This search concerns Cr3SiO8 (Pmmm): which strain along [001] under uniaxial stress gives a volume per atom of 9.35 Å³, within 0.01 Å³? Each run is a PBE calculation in VASP. We can only run the calculations at 0, +0.8, +1.6 and +2.4 %.

The first run, at 0 %, gives 9.27 Å³. Because stretching a crystal usually gives it more volume and the current value is too low, the next setting to try is +0.8 %. This yields 9.33 Å³. The last step went the right way but not far enough, so we go further, to +2.4 %. It gives 9.45 Å³. The target lies between the results at +0.8 % and +2.4 %, so we run at +1.6 %, which lies between them. It gives 9.39 Å³. The target of 9.35 Å³ lies between the results for +0.8 % and +1.6 %, which are neighbouring settings, but neither result is within the tolerance. The closest is +0.8 %, with 9.33 Å³. A straight line between the two results reaches the target at about +1.07 %.